Using B3PW91 in PySCF, the minimum direct gap is calculated for candidates from a set of 10 crystals that contain copper, one after another, until one reaches 1.91 eV within 0.07 eV. Structural relaxation was done separately, with PBEsol, before the properties were calculated. The table lists each candidate together with its mean atomic mass, which is already known.

| candidate | mean atomic mass (u) |
|---|---|
| KTiCuN2 (P-4m2) | 36 |
| Cu3TeS3Cl (R3m) | 56 |
| AlGaCu2O4 (P-3m1) | 36 |
| CuCl (wurtzite) | 49 |
| RbTiCuN2 (P-4m2) | 45 |
| ScGaCu2O4 (P-3m1) | 38 |
| GaInCu2O4 (P-3m1) | 47 |
| InCuSe2 (P-4m2) | 84 |
| CsTiCuN2 (P-4m2) | 54 |
| AlCuAs2P2 (C2) | 50 |

Among crystals that contain copper, a higher mean atomic mass has mostly gone with a smaller minimum direct gap in earlier results, and the search makes use of this.

The first calculation is made for AlCuAs2P2 and yields 2.27 eV. This is too high, so the next candidate should have a higher mean atomic mass: Cu3TeS3Cl, with 56 u. It gives 1.95 eV. This crystal meets the target of 1.91 eV within the tolerance, and the search ends after two runs.